For WMo2C3 (P-6m2), the volume per atom should reach 10.34 Å³, within 0.01 Å³. The strain along [1-100] under uniaxial stress needed is found with PET-MAD-S 1.6 in UPET 0.3.1. Calculations are available only at -2, -1, 0, +1 and +2 %.

At 0 %, the first run gives 10.46 Å³. −2 % comes next and gives 10.34 Å³. It was chosen because the value so far is too high and stretching a crystal usually gives it more volume. The result is within the tolerance, and no further run is needed.